Selecting one of the crystals that contain aluminium by its volume per atom

The volume per atom of 11 crystals that contain aluminium is not yet known. One with 25.77 Å³, within 0.70 Å³, is wanted. They are calculated one at a time with LDA in CP2K.

The mean atomic mass of each candidate is listed below. These values are already known.

| candidate | structure | mean atomic mass (u) |
|---|---|---|
| Al2Ge2Se2S3 | P3m1 | 50.37 |
| Al2GaIn3P6 | P3m1 | 54.50 |
| AlBN2 | Pmn2_1 | 16.45 |
| AlBP2 | C2/m | 24.93 |
| Al2GaBN4 | Pmm2 | 23.82 |
| AlGa2InBi2As2 | Pm | 106.13 |
| AlGa3P4 | P3m1 | 45.01 |
| Al3B5Sb8 | Pm | 69.32 |
| Zr2AlC | P6_3/mmc | 55.36 |
| Al2Ga2Sb3P | Amm2 | 73.71 |
| AlGa2P3 | P-3m1 | 43.23 |

In crystals that contain aluminium, mean atomic mass and volume per atom mostly rise together, according to earlier results. So a higher mean atomic mass points to a larger volume per atom. This guides the choice.

1. The first candidate is AlBN2. Its volume per atom comes out at 7.79 Å³.
2. The result is below the target, so a crystal with a higher mean atomic mass comes next. This is AlGa2InBi2As2, with 106.13 u. Its result is 27.54 Å³.
3. Since this exceeds the target, the search moves to a lower mean atomic mass. Al2Ga2Sb3P has 73.71 u and gives 25.90 Å³.

This is the crystal sought. The search took three runs.